**Setting the band gap of W4TeSe7 (Pm) by adjusting the biaxial strain in the (001) plane**

Aim: find the biaxial strain in the (001) plane at which W4TeSe7 (Pm) has a band gap of 1.360 eV, within 0.005 eV, using HSE06@PBE in GPAW. Structures come from an earlier relaxation with r2SCAN+D3(BJ). Settings are limited to -1.6, -0.8, 0, +0.8 and +1.6 %.

At -1.6 %, the first run gives 1.399 eV. Because the first run already sits at the end of the available range and its result is too high, the search continues on the one remaining side with 0 %, which yields 1.346 eV.

The results at -1.6 % and 0 % bracket the target. The next run, at -0.8 %, gives 1.371 eV. The target of 1.360 eV falls between the results for -0.8 % and 0 %, and neither is close enough. The best available is -0.8 %, with 1.371 eV. Interpolating linearly between the two gives about -0.45 %.